The aim is to find, among 15 crystals that contain aluminium, a crystal with a band gap of 1.128 eV, allowing 0.200 eV. Calculations with r2SCAN in VASP are done for one candidate after another.

The formation energy of every candidate is already known from earlier calculations and is collected below.

```
candidate      structure  formation energy (eV/atom)
AlInAg2W4O16          P2                       −2.11
Al2GaIn5Sb2P6         Pm                       −0.33
Al3Sb2P               Cm                       −0.37
Mg2AlAgS4           Ama2                       −1.26
AlB3Sb2N2             Cm                        0.13
Al5GaN6             Amm2                       −1.37
Al2GaTe3            C2/m                       −0.25
Y3Ta2Al3O14           C2                       −3.39
ScAlN2            P4/mmm                       −1.65
RbAlC2O6             R-3                       −2.12
ScAl2CNO            R-3m                       −1.86
Al3In2As4P            Cm                       −0.53
Li2AlGaTe2Se2         P1                       −0.98
La2ScAl3O9         P-3m1                       −3.51
Al6GaBP8              P1                       −0.60
```

The choice of candidates is guided by earlier results for crystals that contain aluminium, in which a higher formation energy usually came with a smaller band gap. Starting with Li2AlGaTe2Se2, we obtain a band gap of 2.536 eV. Since the value is too high, we move to a crystal with a higher formation energy, namely AlB3Sb2N2 at 0.13 eV/atom. Its result is 0.000 eV. The last two results, joined by a straight line, point to a formation energy of about −0.36 eV/atom. We take Al3Sb2P, whose formation energy of −0.37 eV/atom is closest, and obtain 1.011 eV. That crystal meets the target within the tolerance, so the search concludes here, having taken three runs.